The work function of ScSe (rock salt) is to reach 3.200 eV, within 0.010 eV, by choice of the thickness of a film with (001) faces. Runs use PBEsol in Quantum ESPRESSO 7.5. The settings open to calculation are 5.4, 10.8, 16.2 and 21.6 Å, and no others.

The first run, at 16.2 Å, gives 3.297 eV.
This is too high, and one run does not show which way to go. A second run at 21.6 Å gives 3.203 eV.
This is within the tolerance. The search is complete after two runs.